# Search over strain along [010] under uniaxial stress for a set volume per atom in CaF2 (Pnma)

Target: a volume per atom of 12.21 Å³ for CaF2 (Pnma), within 0.01 Å³. The setting varied is strain along [010] under uniaxial stress, and each run uses r2SCAN in VASP. No settings other than -3, -2, -1 and 0 % are available for calculation.

The first run, at 0 %, gives 12.34 Å³. With the result too high and given that stretching a crystal usually gives it more volume, the search moves to -1 %: 12.27 Å³. By a linear estimate the target lies at about -1.9 %. The nearest setting is -2 %, and it returns 12.21 Å³. That meets the target of 12.21 Å³ within the tolerance, and the search stops after three runs.